### Finding the pressure that gives AlCoCu (Pm) a chosen volume per atom

At which pressure does the volume per atom of AlCoCu (Pm) reach 12.16 Å³, within 0.03 Å³? We answer this with calculations using PBE in VASP. Only the following settings can be used in a run: 0, 2.5, 5 and 7.5 GPa.

Run 1 is at 0 GPa and gives 12.37 Å³. At this point the result is too high. It is known that pressure lowers the volume per atom. Applying this, the next setting is 5 GPa, and the run gives 11.96 Å³. A linear estimate from the last two runs puts the target near 2.6 GPa. We use the closest available setting, 2.5 GPa. It gives 12.16 Å³. This lies within the tolerance around the target, and the search is complete after three runs.